The pressure giving a lattice parameter c of 6.577 Å ± 0.010 Å for Mg3SbP (P3m1) is sought. Runs are made with PET-MAD-S 1.6+D3(BJ) in UPET 0.3.1. Runs are possible only at the following settings: 0, 2, 4 and 6 GPa.

Run 1, at 0 GPa: 6.832 Å. Result so far: too high. It is known that pressure usually shortens the lattice parameters. Accordingly, 4 GPa was run next and gave 6.650 Å. The linear estimate is about 5.6 GPa. Nearest setting: 6 GPa. Result: 6.578 Å. The value is within the tolerance, and the search was stopped here, after three runs.